## Workflow record: in-plane stress of ScTaInC (P6_3mc) controlled by biaxial strain in the (0001) plane

For ScTaInC (P6_3mc), the biaxial strain in the (0001) plane was sought at which the in-plane stress equalled -5.570 GPa to within 0.500 GPa. The runs used PBEsol in GPAW 26.7.0. Runs were possible only at the following settings: -1.6, -0.8, +0.8 and +1.6 %.

A first calculation was made at +1.6 %. The result was 4.972 GPa. Because more stretching needs more tensile stress, a result that was too high indicated which side to search next. The workflow ran +0.8 % and obtained 2.564 GPa. From the last two runs, a linear estimate placed the target near -1.90 %. The nearest available setting, -1.6 %, gave -5.609 GPa. The tolerance was met at this point, and the search ended.